Task: find, among 8 crystals of the Cu3Au type, a crystal whose maximum atomic spin moment is 2.339 μB (tolerance 0.090 μB). Method: PBEsol, program: FLEUR MaX-R8.1, one candidate per run. The crystal structures had been relaxed with r2SCAN beforehand. For each candidate, the density of states near the Fermi level is already available from previous calculations:

```
candidate,DOS within 0.2 eV of the Fermi level (states/eV per atom)
TiCu3,1.48
Mn3Ge,1.17
GaFe3,0.53
Mn3Sn,0.96
Mn3Pb,1.39
Mn3Si,1.42
CrRh3,0.97
NiPt3,1.62
```

Among crystals of the Cu3Au type, a higher density of states near the Fermi level has mostly gone with a smaller maximum atomic spin moment in earlier results. The search uses this as a guide.

For TiCu3, the first candidate, the calculated maximum atomic spin moment is 0.511 μB. Too low. Next is a crystal with a lower density of states near the Fermi level, namely Mn3Sn (0.96 states/eV per atom), which gives 3.122 μB. The linear estimate from the last two results is a density of states near the Fermi level of about 1.12 states/eV per atom. The closest remaining candidate is Mn3Ge, at 1.17 states/eV per atom, which gives 2.348 μB. This crystal meets the target 2.339 μB within the tolerance, so it is the one sought. The search ends after three runs.